Screening crystals of three elements for a target effective electron mass

We looked for a crystal with an effective electron mass of 0.31 mₑ, give or take 0.02 mₑ, among 13 crystals of three elements. Candidates were calculated one by one with LDA in CP2K.

Earlier calculations have already provided the minimum direct gap for all candidates. They are:

```
candidate         minimum direct gap (eV)
Al2InP3 (I-4m2)                     1.669
Cd4HgS5 (Imm2)                      0.497
ZnSnO2 (I4mm)                       1.330
MgSiAs2 (Pna2_1)                    1.668
AlBN2 (Pmc2_1)                      4.913
ZnPbSe2 (P3m1)                      1.157
AlGa5As6 (Pm)                       0.630
Al5GaAs6 (P3m1)                     1.343
Al2SeS (P6_3mc)                     2.250
Ge2N2O (Imm2)                       3.621
Zn8SeS7 (P3m1)                      1.533
YInN2 (P-4m2)                       1.552
MgP2O6 (C2/m)                       5.302
```

The choice is guided by earlier results for crystals of three elements, where the effective electron mass is mostly larger when the minimum direct gap is larger.

1. Starting with Al5GaAs6, we get 0.11 mₑ.
2. The result is below the target, so the next candidate should have a larger minimum direct gap. Al2SeS, with 2.250 eV, comes out at 0.47 mₑ.
3. Going by a linear estimate through the last two results, the target needs a minimum direct gap of about 1.847 eV. Next is Al2InP3, closest at 1.669 eV, which gives 0.32 mₑ.

That fits, so the search stops with this crystal.